Matching a wanted formation energy within crystals of space group I4_1md that contain arsenic

The target is a formation energy of -0.78 eV/atom, within 0.03 eV/atom. The candidates are 8 crystals of space group I4_1md that contain arsenic. Each is calculated in turn with PBEsol in VASP. Earlier calculations give the volume per atom of each candidate. The table lists these values.

```
candidate,volume per atom (Å³)
MoAs,15.91
WAs,16.04
YRhAs,19.44
LaRhAs,21.38
BaInAs,31.19
CaCuAs,19.71
NbAs,17.15
TaAs,17.08
```

For crystals of space group I4_1md that contain arsenic, volumes per atom and formation energies mostly move in opposite directions in earlier results. So a larger volume per atom points to a lower formation energy. The choice follows this rule.

We start with YRhAs. The result is -1.11 eV/atom.

The result lies below the target. So we move to a smaller volume per atom. MoAs, with 15.91 Å³, gives -0.25 eV/atom.

A linear estimate asks for a volume per atom of about 18.09 Å³. Of the remaining crystals, NbAs is nearest, with 17.15 Å³. This gives -0.75 eV/atom.

This crystal is the one we were looking for. The search ends.